# Finding the share of Nb replaced by Ti that gives ZrNb3B8 (P6/mmm) the wanted volume per atom

At what share of Nb replaced by Ti does the volume per atom of ZrNb3B8 (P6/mmm) come to 9.51 Å³, within 0.02 Å³? This is settled by calculations with VASP 6.6.1 using PBE. Calculations are available only at 0, 33.3, 66.7 and 100 %, so the answer has to be drawn from these settings.

A calculation at 33.3 % provides the starting value of 9.35 Å³.

The result falls short of the target, but one run alone does not reveal which way to move, so a further calculation at 0 % follows and gives 9.51 Å³.

As this result falls within the tolerance around the target of 9.51 Å³, the search stopped at this point.